### How the density of KNbO3 (P4mm) responds to biaxial strain in the (110) plane

The target is a density of 4.73 g/cm³ for KNbO3 (P4mm), with a tolerance of 0.01 g/cm³. The setting varied is the biaxial strain in the (110) plane. Each run uses r2SCAN in VASP 6.6.1. Runs were possible only at the settings -2, -1, 0, +1 and +2 %.

At -1 %, the calculation yields 4.67 g/cm³. The value obtained so far is too low. Since stretching a crystal usually lowers its density, the search moves to -2 %. This run gives 4.73 g/cm³. This value meets the target of 4.73 g/cm³ within the tolerance. The search is complete.